The aim here is to find the strain along [001] under uniaxial stress at which the Fermi velocity of PtMo (Pmma) comes to 3.691 ×10⁵ m/s, within 0.004 ×10⁵ m/s. Each step is an LDA (VWN) calculation run in FLEUR MaX-R8.1. Note for reference: the atomic positions and cells were relaxed with r2SCAN before these calculations were run. Since calculations could be done at -1, -0.5, 0, +0.5 and +1 % only, the question must be answered among these values.

We begin at -1 % and obtain 3.621 ×10⁵ m/s. The first run used a setting at the end of the available range, and its result was too low. Only settings on one side therefore remain, and the next to try is -0.5 %, which gives 3.644 ×10⁵ m/s.

Drawing a straight line through the last two results, we expect the target near +0.52 %. We therefore run at +0.5 %, the closest available setting, and obtain 3.689 ×10⁵ m/s. This is within the tolerance, so the search ends here.